For ZrTiN2 (P4/mmm), the pressure that gives a lattice parameter a of 3.1423 Å within 0.0020 Å is determined with PBE, using CP2K. No settings other than 0, 1.5, 3 and 6 GPa can be used for runs.

A value of 3.1606 Å results from the initial run at 0 GPa.

Because pressure usually shortens the lattice parameters, and the value so far is too high, the search was moved to 1.5 GPa. A value of 3.1544 Å was found.

A straight line through the last two runs reaches the target at about 4.4 GPa. The nearest available setting, 3 GPa, gives 3.1483 Å.

The change was in the right direction but too small. A further step to 6 GPa is made and gives 3.1366 Å.

The search ends without a setting being found. The results for 3 GPa and 6 GPa, which are neighbours among the available settings, enclose 3.1423 Å, yet both lie outside the tolerance. 6 GPa comes closest, at 3.1366 Å. By linear interpolation, 3.1423 Å would be reached at about 4.5 GPa.